For Si3Ge3N8 (Pm), which share of Si replaced by Sn brings the volume per atom to 11.423 Å³, within 0.100 Å³? We calculate it with PBEsol, using the unnamed code. The settings we can actually compute are 0, 33.3, 66.7 and 100 %, and no others.

Run one, at 100 %: 14.374 Å³. The first run used an end of the available range and gave a value above the target. Only settings on one side remain, so 33.3 % is run next. It gives 12.221 Å³. A straight line through the last two runs reaches the target at about 9 %. The nearest available setting is 0 %, and it gives 11.391 Å³. That is inside the tolerance. No further runs are needed.